Searching crystals of space group P4/mmm for a target elastic constant C11

The search is for a crystal among 14 crystals of space group P4/mmm whose elastic constant C11 is 43.30 GPa, within 10.00 GPa. Candidates are calculated one at a time with PET-OMat-S in UPET. The mean nearest-neighbour distance of every candidate is known from previous calculations and is collected in the following table.

| candidate | mean nearest-neighbour distance (Å) |
|---|---|
| ZnAl3Ni4 | 2.4856 |
| Rb2InAuI6 | 3.1675 |
| Mg2CoAg | 2.7015 |
| GaHgRe2 | 2.6904 |
| Co2NiCu4Ir | 2.4673 |
| MgCuPBr | 2.5878 |
| Ta2AlCu | 2.7778 |
| Mg4As2Se | 2.6887 |
| Ni3PtMo4 | 2.6386 |
| YAlAs2 | 2.8142 |
| AlFe5Si4 | 2.3722 |
| La2TiGaO6 | 2.1248 |
| Cd7Pb | 3.1919 |
| MnFeW2 | 2.6000 |

Among crystals of space group P4/mmm, a larger mean nearest-neighbour distance has mostly gone together with a lower elastic constant C11 in earlier results, and the choice of candidates follows this trend. Mg2CoAg is taken first, with a result of 109.13 GPa. The value exceeds the target, so the search moves to a larger mean nearest-neighbour distance, taking YAlAs2 (2.8142 Å). Its result is 133.25 GPa. The rule of thumb fails for YAlAs2, whose result lies further from the target. Other things besides the mean nearest-neighbour distance matter, and the search continues. To bring the value down, a crystal with a larger mean nearest-neighbour distance is needed. Rb2InAuI6, with 3.1675 Å, gives 36.92 GPa. The result agrees with 43.30 GPa within the tolerance, which identifies this crystal as the one sought.